### On finding a specified electron affinity among films that contain chlorine

Among 10 films that contain chlorine, we seek a crystal whose electron affinity equals 2.6 eV to within 0.1 eV. Candidates are calculated one after the other with LDA, using GPAW.

From earlier calculations, the mean nearest-neighbour distance of the candidates is as follows.

```
candidate,crystal structure,film,mean nearest-neighbour distance (Å)
CsLiGeCl6(111),–,"11 Å, Li at the surface",2.43
Li2LuCl5(100),I4/m,8.1 Å,2.33
Cs2GeCl6(111),Fm-3m,11.4 Å,2.55
LiCl(110),rock salt,12.6 Å,2.42
CsCl(110),CsCl type,8.4 Å,3.41
CsICl2(11-20),R-3m,15.0 Å,2.76
RbKCl2(110),P4/mmm,9.4 Å,3.06
KAuCl4(100),I4/mcm,3.5 Å,2.41
Cs2TeCl6(111),Fm-3m,5.8 Å,2.73
Ba2PCl(11-20),R-3m,11.4 Å,3.07
```

Earlier results for films that contain chlorine show that those with a larger mean nearest-neighbour distance mostly have a smaller electron affinity. This guides the choice of the next candidate.

1. For CsLiGeCl6(111), the first candidate, the calculation gives 6.1 eV.
2. This is too high, so a crystal with a larger mean nearest-neighbour distance is taken next: Ba2PCl(11-20), with a mean nearest-neighbour distance of 3.07 Å. It gives 2.6 eV.

The crystal thus meets the target of 2.6 eV, and no further candidate is examined.